The search covers 8 crystals that contain zirconium, with the goal of an elastic constant C44 of 36 GPa to within 5 GPa. Candidates are calculated one by one with PET-OMat-S as implemented in UPET 0.3.1.

The following table summarizes the volume per atom of the candidates, as obtained in earlier calculations.

| candidate | structure | volume per atom (Å³) |
|---|---|---|
| Zr5Sn3 | P6_3/mcm | 22.9 |
| ZrWN | P3m1 | 14.0 |
| ZrNb4CrN6 | P3m1 | 10.8 |
| Zr2RuC | P6_3/mmc | 15.8 |
| ZrRu3C | Pm-3m | 13.7 |
| ZrHf2TiN4 | I4/mmm | 11.3 |
| ZrNb4C2N3 | P-6m2 | 11.7 |
| Zr2Hf2TiN5 | R-3m | 11.5 |

Earlier results for crystals that contain zirconium indicate that the volume per atom and the elastic constant C44 mostly move in opposite directions. Candidates with a larger volume per atom are therefore expected to have a lower elastic constant C44. For the first candidate, ZrNb4CrN6, the calculated elastic constant C44 is 125 GPa. The value exceeds the target. The next choice is Zr2RuC, which has a larger volume per atom of 15.8 Å³, and the calculation gives 38 GPa. This crystal meets the target of 36 GPa within the tolerance, and the search ends after two runs.